Here 10 crystals of two elements are screened for a mean nearest-neighbour distance of 2.8391 Å, within 0.0300 Å. The mean nearest-neighbour distance of each candidate is computed separately with HSE06 in the unnamed code.

The table below gives the known mean atomic mass for every candidate.

| candidate | mean atomic mass (u) |
|---|---|
| CoNi (CsCl type) | 58.8 |
| FeSb (P6/mmm) | 88.8 |
| SrO2 (Cmcm) | 39.9 |
| Ta5Mo3 (P4/mmm) | 149.1 |
| Ta3C2 (P-3m1) | 113.4 |
| Ru3Mo (P6_3/mmc) | 99.8 |
| CdTe (wurtzite) | 120.0 |
| Ta2Co (I4/mcm) | 140.3 |
| Mn2B (I4/mcm) | 40.2 |
| Ta2Se5 (C2/c) | 108.1 |

Earlier results for crystals of two elements point to a relation between mean atomic mass and mean nearest-neighbour distance. A higher mean atomic mass mostly comes with a larger mean nearest-neighbour distance. The search is guided by this relation.

The first calculation is for FeSb. It yields a mean nearest-neighbour distance of 2.7492 Å. Being below the target, this calls for a candidate with a higher mean atomic mass. Ru3Mo, at 99.8 u, gives 2.6579 Å. The result for Ru3Mo runs against the expected trend. Thus the mean atomic mass is not the only factor. A result that is too low calls for a higher mean atomic mass. The candidate CdTe has 120.0 u. It yields 2.8415 Å. This value is within the tolerance. The search thus ends after three runs with this crystal.